The aim is to find the biaxial strain in the (001) plane at which ZrS3 (P2_1/m) has a minimum direct gap of 1.46 eV, to within 0.02 eV. Calculations use r2SCAN+D3(BJ) in VASP. The setting can take the values -2, -1, 0, +1 and +2 %, and runs at intermediate settings are not possible.

The search begins at -2 %, which gives 1.30 eV. Run one was made at the edge of the available settings. Its value was too low, which leaves settings on one side only. Setting 0 % comes next and gives 1.55 eV. A straight line through the last two runs reaches the target at about -0.7 %. The nearest available setting is -1 %, which gives 1.46 eV. The result is close enough to 1.46 eV, and no further runs are needed.